### Worked example: searching crystals of space group P4/mmm for a target longitudinal speed of sound

Let us find, among 14 crystals of space group P4/mmm, one whose longitudinal speed of sound is 3.827 km/s within 0.200 km/s. We calculate the candidates one by one with PBEsol in SIESTA. The candidates and their known mean atomic mass are as follows.

| candidate | mean atomic mass (u) |
|---|---|
| BaSrBiCl | 117.3 |
| NiCu6Pt | 79.4 |
| MgSnS2 | 51.8 |
| SrCuO2 | 45.8 |
| Li2MgBi | 61.8 |
| MgSnSe2 | 75.2 |
| CuAg | 85.7 |
| MgZnSe2 | 61.9 |
| TiVC2 | 30.7 |
| ZrTaC2 | 74.0 |
| MgZnO2 | 30.4 |
| CuGePF | 46.5 |
| CaSnSe2 | 79.2 |
| MgSnTe2 | 99.6 |

For crystals of space group P4/mmm, earlier results show the mean atomic mass and the longitudinal speed of sound mostly moving in opposite directions, so a higher mean atomic mass suggests a lower longitudinal speed of sound. That guides our choice. Our first calculation is for MgSnS2, and it gives a longitudinal speed of sound of 5.308 km/s. That's above the target. Next is ZrTaC2, whose mean atomic mass is higher at 74.0 u, and it gives 7.445 km/s. This time the rule of thumb failed: ZrTaC2 took us further from the target. The mean atomic mass alone does not decide the outcome. Since the result exceeds the target, the next candidate has a higher mean atomic mass. This is BaSrBiCl (117.3 u), which gives 3.170 km/s. Since the result is too low, CuAg comes next. Its mean atomic mass of 85.7 u is lower. The calculation gives 4.487 km/s. Drawing a straight line through the last two points, we expect the target near a mean atomic mass of 101.5 u. The closest candidate left is MgSnTe2, at 99.6 u. Its result is 3.976 km/s. So this crystal is the one we were looking for.